Setting the thickness of a film with (10-11) faces to reach a wanted surface energy for AlGaO3 (R-3)

Let us find the thickness of a film with (10-11) faces at which AlGaO3 (R-3) reaches a surface energy of 1.91 J/m², to within 0.02 J/m². We try settings one at a time, calculating each with VASP at the PBEsol level. Keep in mind that results can be obtained for 4, 8.1, 12.1 and 16.1 Å only, so those are the settings we can check.

Our first try is at 16.1 Å, and it comes out at 1.95 J/m². We began at one end of the range and got a value above the target. The search can only continue in one direction now. Trying 8.1 Å gives 1.90 J/m². The result falls within the tolerance, so the search is finished after two runs.